A search among crystals that contain lutetium for a chosen longitudinal speed of sound

The task is to identify, from 10 crystals that contain lutetium, a crystal whose longitudinal speed of sound equals 3.5 km/s within 0.1 km/s. I proceed candidate by candidate, calculating the longitudinal speed of sound with PBEsol in VASP 6.6.1.

I list here the mean atomic mass of the candidates, a quantity already available for all of them.

<table>
<tr><th>candidate</th><th>structure</th><th>mean atomic mass (u)</th></tr>
<tr><td>LaLuV2O8</td><td>I-4m2</td><td>45.3</td></tr>
<tr><td>LuTlS2</td><td>R-3m</td><td>110.9</td></tr>
<tr><td>LuPd2Sn</td><td>Heusler</td><td>126.6</td></tr>
<tr><td>LuAl3C3</td><td>P6_3/mmc</td><td>41.7</td></tr>
<tr><td>LuNi2Si2</td><td>I4/mmm</td><td>69.7</td></tr>
<tr><td>LuTlTe2</td><td>R-3m</td><td>158.6</td></tr>
<tr><td>Lu2O3</td><td>P-3m1</td><td>79.6</td></tr>
<tr><td>LuCu2Si2</td><td>I4/mmm</td><td>71.6</td></tr>
<tr><td>KLuTe2</td><td>R-3m</td><td>117.3</td></tr>
<tr><td>LuY3Ni4Sb4</td><td>P-43m</td><td>97.0</td></tr>
</table>

Among crystals that contain lutetium, a higher mean atomic mass has mostly gone together with a lower longitudinal speed of sound in earlier results, and I let this guide my choice. The first candidate is KLuTe2, with a longitudinal speed of sound of 3.1 km/s. The result is below the target. Moving to a lower mean atomic mass, I took LuTlS2, at 110.9 u, which gives 3.5 km/s. This is the crystal I was looking for, so the search ends here, after two runs.